For GaAs (zinc blende), the share of Ga replaced by In required for a volume per atom of 29.1 Å³ within 0.3 Å³ is located by successive MACE-MPA-0 runs in MACE. Calculations are available only at the following settings: 0, 25, 50, 75 and 100 %.

The first setting, 0 %, yields 23.6 Å³. An extreme setting was tried first. Its result was too low, which leaves only the settings on one side of it. Of these, 25 % is run next and gives 25.3 Å³.

A straight line through the last two runs reaches the target at about 81 %. The nearest available setting, 75 %, gives 28.2 Å³. Taking the last two results as linear gives about 91 % for the target. The nearest available setting is 100 %, with 29.7 Å³. No available setting reproduces 29.1 Å³ within the tolerance. The results for 75 % and 100 %, which are neighbours, lie on either side of it. Of the two, 100 % is closer, at 29.7 Å³. A linear estimate between them gives about 90 %.

All runs described above are listed below in the order performed.

```json
[
  {"share replaced (%)": 0, "volume per atom (Å³)": 23.6},
  {"share replaced (%)": 25, "volume per atom (Å³)": 25.3},
  {"share replaced (%)": 75, "volume per atom (Å³)": 28.2},
  {"share replaced (%)": 100, "volume per atom (Å³)": 29.7}
]
```